# Search over biaxial strain in the (11-20) plane for a given density of Zn6Hg2SeS7 (P3m1)

The question addressed here is at which biaxial strain in the (11-20) plane the density of Zn6Hg2SeS7 (P3m1) comes to 5.30 g/cm³, allowing a deviation of 0.01 g/cm³. Calculations with Stillinger-Weber, run in LAMMPS, are used to answer it. Because runs are possible only at -2, -1, 0, +1 and +2 %, any setting outside this list lies beyond what the data set can address.

The initial run is made at +1 % and gives 5.25 g/cm³.

The result up to here was too low. Given that stretching a crystal usually lowers its density, the appropriate next setting was -1 %, and it gave 5.36 g/cm³.

According to a linear estimate based on the last two runs, the target is reached at about +0.1 %. The nearest available setting is 0 %, where the result is 5.30 g/cm³.

The result falls within the tolerance around the target 5.30 g/cm³, which ended the search after three runs.

The following table records each of the runs described above, kept in the order in which they were made.

```
strain (%)  density (g/cm³)
1                      5.25
-1                     5.36
0                      5.30
```